### Target effective electron mass within a set of crystals of space group R-3m

The task is to find, among 15 crystals of space group R-3m, one with an effective electron mass of 0.47 mₑ within 0.03 mₑ. The effective electron mass is calculated with PBEsol in VASP, candidate by candidate. Earlier calculations have already provided the minimum direct gap of every candidate:

```
candidate    minimum direct gap (eV)
CsBiTe2                        1.227
K2SrC2O6                       3.928
Cs4HfSnCl12                    2.959
Na4LiF5                        6.413
KHF2                           6.920
YIn4N5                         0.525
Ga4Br7                         1.890
BaSrZrHfO6                     3.360
GeC                            1.696
CsLaS2                         2.495
Na5BrCl4                       4.135
Ba2CuIO2                       2.151
Ba2IN                          0.993
CdCN2                          2.370
SrMgTe2                        2.017
```

For crystals of space group R-3m, earlier results link a larger minimum direct gap mostly to a larger effective electron mass. The next candidate is chosen accordingly.

The first calculation, for K2SrC2O6, gives 0.68 mₑ.

This is too high, so next is a crystal with a smaller minimum direct gap: CdCN2, with 2.370 eV. It gives 0.69 mₑ.

CdCN2 goes against the expected trend and lands further from the target, so more than minimum direct gap matters here. The search continues. Since the value is too high, we pick YIn4N5, whose minimum direct gap is smaller at 0.525 eV. The result is 0.10 mₑ.

A straight line through the last two results puts the target at a minimum direct gap of about 1.682 eV. Of the remaining candidates, GeC comes nearest (1.696 eV) and gives 0.30 mₑ.

Too low. We move to a larger minimum direct gap and take Ba2CuIO2 (2.151 eV), which gives 0.85 mₑ.

The last two results, joined by a straight line, point to a minimum direct gap near 1.837 eV. Among those left, Ga4Br7 at 1.890 eV is closest, and it gives 0.47 mₑ.

This crystal is therefore the one looked for. Search complete after six runs.